Calculations with PBEsol in GPAW are used to find the thickness of a film with (11-20) faces at which CdS (wurtzite) has an electron affinity of 3.804 eV, to within 0.030 eV. At settings other than 4.1, 6.2, 8.3 and 10.3 Å, no runs could be done.

Starting at 6.2 Å gives a value of 4.077 eV. This lies above the target. To find out which way to go, a second run is made at 8.3 Å, and it gives 4.286 eV.

The last step went the wrong way, so the next run is at 4.1 Å, on the other side. It gives 3.823 eV. The result lies close enough to 3.804 eV to count as a match, and the search stopped here.